Among 10 crystals of space group P-6m2, we want one whose density is 3.15 g/cm³, within 0.30 g/cm³. The density comes from LDA calculations in GPAW 26.7.0, one crystal at a time.

Below is the mean atomic mass of each candidate. These values are already known.

```
candidate  mean atomic mass (u)
Al2SeS                     41.2
Hf4CdSnC2                 121.1
Zr4CdSnC2                  77.5
Ti2TaSiC2                  54.8
LuZn3As2P                  78.8
CoNiRu2                    79.9
Ti4CdSnC2                  55.8
Ga5Hg                      91.5
NbMoN2                     54.2
GaInS2                     62.2
```

This rule holds for crystals of space group P-6m2 in earlier results: if the mean atomic mass is higher, the density is mostly higher too. It guides the search. First we calculate Ti4CdSnC2. Its density is 6.57 g/cm³. The result is too high. Next comes a crystal with a lower mean atomic mass. We take Al2SeS (41.2 u) and get 3.07 g/cm³. This is the crystal we were looking for.